### A wanted density of states near the Fermi level sought among films that contain molybdenum

To identify which of 14 films that contain molybdenum reaches a density of states near the Fermi level of 0.728 states/eV per atom, within 0.030 states/eV per atom, the candidates are calculated in turn with PBE in VASP 6.6.1. The mean nearest-neighbour distance of each candidate is known from earlier calculations and is listed below.

| candidate | crystal structure | film | mean nearest-neighbour distance (Å) |
|---|---|---|---|
| Nb2W4Mo3(001) | – | 14 Å, Nb at the surface | 2.725 |
| VMoAs2(10-10) | P-3m1 | 11.4 Å | 2.469 |
| Mo2C(010) | Pbcn | 9.1 Å | 2.081 |
| WMo(110) | – | 9 Å, W at the surface | 2.689 |
| WMo2(001) | Fmmm | 13.4 Å | 2.693 |
| Co2MoB4(100) | Immm | 7.6 Å | 1.919 |
| Ta2MoN3(11-20) | – | 9 Å, Mo at the surface | 2.150 |
| VMoN2(11-20) | P-6m2 | 5.6 Å | 2.006 |
| W2Mo(010) | Fmmm | 4.5 Å | 2.598 |
| CoMoSi(100) | Pnma | 9.1 Å | 2.347 |
| MoP(11-20) | WC type | 4.9 Å | 2.411 |
| CoNiCuMo(100) | I-4m2 | 5.4 Å | 2.474 |
| RuMo(11-20) | R-3m | 5.5 Å | 2.595 |
| CoPtMo2Si2(110) | – | 8 Å, Pt at the surface | 2.395 |

Earlier results for films that contain molybdenum indicate that a larger mean nearest-neighbour distance mostly comes with a higher density of states near the Fermi level, and the candidates are chosen with this in mind.

The first candidate is WMo2(001), for which a density of states near the Fermi level of 0.776 states/eV per atom is obtained. As the value is too high, WMo(110) is calculated next, its mean nearest-neighbour distance being smaller at 2.689 Å. The result is 0.774 states/eV per atom. This is too high, so a crystal with a smaller mean nearest-neighbour distance is taken next: W2Mo(010), with 2.598 Å. It gives 0.989 states/eV per atom. Contrary to the rule of thumb, W2Mo(010) gives a value further from the target, which shows that the mean nearest-neighbour distance is not the only factor. The search goes on. Since the target has been exceeded, CoMoSi(100) is chosen for its smaller mean nearest-neighbour distance of 2.347 Å, and it gives 1.041 states/eV per atom. For CoMoSi(100), the value departs from the target against expectation. Evidently more than the mean nearest-neighbour distance matters, and further candidates are calculated. Since the target has been exceeded, VMoN2(11-20) is chosen for its smaller mean nearest-neighbour distance of 2.006 Å, and it gives 0.723 states/eV per atom. The target is met by this crystal, so no further candidates are examined.